**Finding the biaxial strain in the (11-20) plane at which SiGe (wurtzite) reaches a target strain normal to the plane**

To find the biaxial strain in the (11-20) plane at which the strain normal to the plane of SiGe (wurtzite) is 0.51 %, within 0.10 %, I ran a series of calculations with PBEsol in VASP 6.6.1. The settings open to us are -2.4, -1.2, +1.2 and +2.4 %, and no other values can be run.

The first run, at +2.4 %, gave −0.91 %.

Since the value was too low and a crystal that is stretched in a plane usually gets thinner across it, the sensible next step was +1.2 %. It gave −0.49 %.

A straight line through the last two runs reaches the target at about −1.7 %, and the nearest setting available is −1.2 %, which gave 0.57 %.

Since this lies within the tolerance, the search was complete after three runs.